The target is a uniaxial stress of −0.134 GPa for HCl (Cmc2_1), with a tolerance of 0.010 GPa. We vary the strain along [010] under uniaxial stress and compute each setting with rev-vdW-DF2 in VASP. Runs are possible only at -2.4, -1.2, +1.2 and +2.4 %, and the search therefore stays within this set.

At +1.2 %, the first calculation yields 0.081 GPa. The current value is too high. Since more stretching needs more tensile stress, the search moves to −2.4 %, which gives −0.134 GPa. This lies within the tolerance, and the search ends after two runs.